This page records a search for the biaxial strain in the (0001) plane that brings the density of W2C (CdI2 type) to 16.89 g/cm³ (tolerance 0.03 g/cm³), using PBEsol as implemented in the unnamed plane-wave code. Only the following settings can be computed: -1.6, -0.8, 0, +0.8 and +1.6 %.

The search begins at 0 %, where the result is 17.04 g/cm³. So far the value is too high. It is known that stretching a crystal usually lowers its density. The search therefore continues with +1.6 %, and the result is 16.76 g/cm³. A linear estimate from the last two results places the target near +0.86 %, so the next run is made at +0.8 %, yielding 16.90 g/cm³. The tolerance is satisfied with this run, which concludes the search after three runs.